This entry tracks a search for the biaxial strain in the (0001) plane that brings the mean nearest-neighbour distance of HfTi3CN3 (R3m) to 2.150 Å, within 0.002 Å, using PET-OMAD-S calculations in UPET 0.3.1. Bear in mind that we can only look at 0, +1.5, +3 and +4.5 %, since those are the settings for which runs can be done here.

Starting from 0 %, the first result is 2.139 Å.

The value so far is too low. Since stretching a crystal usually moves its atoms apart, the next setting to try is +1.5 %, which gives 2.151 Å.

The search is finished: the result lies within the tolerance, reached in two runs.